At which biaxial strain in the (0001) plane does the density of TaNbC2 (P-6) reach 9.952 g/cm³, within 0.010 g/cm³? This section answers the question with r2SCAN calculations in VASP. Calculations are available only at 0, +0.8, +1.6 and +2.4 %.

At +0.8 %, the starting point, the value is 10.048 g/cm³. So far the value is too high. It is known that stretching a crystal usually lowers its density. The next run accordingly used +1.6 % and obtained 9.955 g/cm³. This satisfies the tolerance around the target 9.952 g/cm³, and the search concludes after two runs.